Selecting among crystals that contain tin by shear modulus

Using MACE-MPA-0+D3(BJ) in MACE, we calculate the shear modulus of 12 crystals that contain tin one by one until a value of 56.4 GPa, within 3.0 GPa, is found.

Earlier calculations give the mean nearest-neighbour distance for every candidate, as listed in the following table.

```
candidate              mean nearest-neighbour distance (Å)
Sn3Se4S2 (P3m1)                                     2.6593
SnSiO4 (I4_1md)                                     1.8142
Mg2TiSnO6 (R3)                                      1.9822
Cs2Sn2I3Br3 (Pmmm)                                  3.2028
ZnSn5O6 (Cm)                                        2.1381
Sr6GeSnO2 (Pmma)                                    2.7178
Ga8GeSnO16 (P-1)                                    1.8809
TiNiSn (half-Heusler)                               2.5465
SiGe2SnO8 (Cmm2)                                    1.8566
Zn2Cd2GeSnO8 (Pmm2)                                 2.0051
SiGeSnN4 (P2_1/m)                                   1.8071
ZnAl2SnO6 (P-3m1)                                   1.9007
```

The choice of candidates follows a trend from earlier results for crystals that contain tin: a larger mean nearest-neighbour distance mostly comes with a lower shear modulus.

ZnSn5O6 is calculated first and gives a shear modulus of 16.7 GPa. The value is too low. We therefore turn to SiGeSnN4, whose mean nearest-neighbour distance is smaller at 1.8071 Å, and obtain 54.9 GPa. This matches the target of 56.4 GPa, so the search ends with this crystal.